# On the biaxial strain in the (010) plane at which Cd3TeSe2 (Cmc2_1) attains a prescribed band gap

Calculations with SIESTA, using PBEsol, are employed to determine the biaxial strain in the (010) plane at which the band gap of Cd3TeSe2 (Cmc2_1) equals 0.28 eV to within 0.01 eV. Calculations are, however, available only at -2, -1, 0, +1 and +2 %, so the answer must be drawn from these settings alone.

The calculation at 0 % returns 0.35 eV. As the value is above the target and the direction is not yet known, a second point is taken at +1 %, giving 0.36 eV. The change moved the value away from the target, and -2 %, on the opposite side, is tried next. This yields 0.28 eV. This agrees with the target of 0.28 eV to within the tolerance, and the search ends after three runs.